For Sn2SeS3 (P3m1), we search for the biaxial strain in the (0001) plane that gives a density of 4.622 g/cm³ within 0.005 g/cm³. The runs use optB88-vdW in CP2K. Calculations are available only at -1, -0.5, 0, +0.5 and +1 %.

The first run, at 0 %, gives 4.633 g/cm³.

So far the value is too high. The next setting is +0.5 %, chosen because stretching a crystal usually lowers its density. It gives 4.609 g/cm³. No setting meets the tolerance. The target of 4.622 g/cm³ lies between the results for 0 % and +0.5 %, two neighbouring settings. The closer one is 0 %, with 4.633 g/cm³. A straight line between the two results reaches the target near +0.23 %.